Aim: among 10 crystals of four elements, find one with an effective electron mass of 0.54 mₑ, within 0.02 mₑ. Candidates are calculated one by one with PBE in Quantum ESPRESSO.

From earlier calculations, the candidates have the following values of band gap.

| candidate | structure | band gap (eV) |
|---|---|---|
| Zn6TeSe4S | P3m1 | 0.317 |
| Al3Ga3In2N8 | Pm | 1.052 |
| MgZn4SeS4 | R3m | 1.705 |
| HfZn2SiO6 | R3 | 3.282 |
| Li4SiCO6 | C2 | 3.734 |
| KNa7B4O10 | P1 | 3.679 |
| KNa2SbCl6 | P4/m | 1.191 |
| La4Se3S2O2 | Amm2 | 0.965 |
| LaAlBi2O6 | R3 | 2.852 |
| Al2Ga4As3P3 | P3m1 | 0.821 |

In earlier results for crystals of four elements, the effective electron mass was mostly larger where the band gap was larger. This rule, limited to crystals of four elements, informs the selection.

First candidate: Li4SiCO6. It gives 0.68 mₑ. Too high. The next candidate should have a smaller band gap, so HfZn2SiO6 (3.282 eV) is tried. It gives 0.35 mₑ. Linear estimate from the last two results: a band gap of about 3.542 eV. The closest remaining candidate is KNa7B4O10, at 3.679 eV. It gives 0.53 mₑ. That result meets the target of 0.54 mₑ, and the search stops after three runs.